Pressure as a handle on the mean nearest-neighbour distance of Si3Ge2Sn3C4 (P3m1)

The goal is a mean nearest-neighbour distance of 2.086 Å, within 0.001 Å, for Si3Ge2Sn3C4 (P3m1). The setting to adjust is the pressure, and each run uses rVV10 in the unnamed plane-wave code. You may choose from 0, 1, 2, 3 and 4 GPa, and no other settings are possible.

At 0 GPa, the first run gives 2.095 Å. So far the result is too high, and it is known that pressure usually brings the atoms closer together. The search therefore continues with 2 GPa and obtains 2.084 Å. Between 0 GPa and 2 GPa the target must be crossed, so we run at 1 GPa and obtain 2.089 Å. The search ends without a match. The settings 1 GPa and 2 GPa are next to each other among those available, and 2.086 Å falls between their results, but neither result is within the tolerance. The nearest is 2 GPa at 2.084 Å, and a linear interpolation puts the target at roughly 1.6 GPa.

The table below lists every run described above, in the order in which they were made.

| pressure (GPa) | mean nearest-neighbour distance (Å) |
|---|---|
| 0 | 2.095 |
| 2 | 2.084 |
| 1 | 2.089 |